Tuning the mean nearest-neighbour distance of AlN (wurtzite) by pressure

The question is at which pressure the mean nearest-neighbour distance of AlN (wurtzite) reaches 1.8779 Å, within 0.0009 Å. I answer it with PBEsol calculations in GPAW 26.7.0. I can run the calculations only at the following settings: 0, 1.5, 3, 4.5 and 6 GPa.

I start at 0 GPa. The result is 1.8960 Å. So far the value is too high. It is known that pressure usually brings the atoms closer together. I therefore choose 1.5 GPa as the next setting and obtain 1.8913 Å. From a straight line through the last two results, I expect the target near 5.8 GPa. At 6 GPa, the nearest setting I can use, the result is 1.8783 Å. With this the target is met, and I close the search after three runs.